## Locating the biaxial strain in the (001) plane that yields a desired volume per atom for TaNbW2 (Pmmm)

We determine the biaxial strain in the (001) plane at which TaNbW2 (Pmmm) attains a volume per atom of 16.2 Å³ to within 0.1 Å³, using PBEsol in VASP 6.6.1. No setting other than -1.5, 0, +1.5 and +3 % can be sampled.

The first run, at +3 %, gives 16.9 Å³.

The value obtained so far is too high. It is known that stretching a crystal usually gives it more volume, so the search moves to 0 % and obtains 16.5 Å³.

A linear estimate from the last two points places the target near -2.3 %. We run the closest setting, -1.5 %, and obtain 16.2 Å³.

The search is complete after three runs, since this value matches the target within the tolerance.